### Screening crystals that contain vanadium by Young's modulus

The aim is to find, among 9 crystals that contain vanadium, a crystal whose Young's modulus comes to 136.2 GPa within 10.0 GPa. The Young's modulus of one candidate at a time is calculated with PBEsol in the unnamed code.

The following table lists the candidates together with their volume per atom, which earlier calculations had already provided.

\begin{tabular}{lrr}
\hline
candidate & structure & volume per atom (Å³) \\
\hline
ZrVN & P4/nmm & 12.49 \\
MgVS2 & C2/m & 16.03 \\
Ta3VO10 & P1 & 11.52 \\
VSiGe & P4/nmm & 13.40 \\
MgVSe2 & C2/m & 18.76 \\
VSnO4 & P-42\_1m & 10.89 \\
ZrTiVN3 & Imm2 & 9.93 \\
NbVN2 & Pmm2 & 9.55 \\
V7Pt & Im-3m & 13.08 \\
\hline
\end{tabular}

Since earlier results for crystals that contain vanadium show that those with a larger volume per atom mostly have a lower Young's modulus, the volume per atom served as a guide in choosing the next candidate.

The first candidate is VSnO4, which gives 261.5 GPa.

Since the value lies above the target, the search moves to a larger volume per atom and takes V7Pt (13.08 Å³), which yields 195.7 GPa.

The last two results, joined by a straight line, point to a volume per atom of about 15.06 Å³. Since MgVS2 comes nearest among those left, with 16.03 Å³, it is calculated next and gives 135.6 GPa.

With this the search ended, since this crystal meets the target of 136.2 GPa, after three runs in total.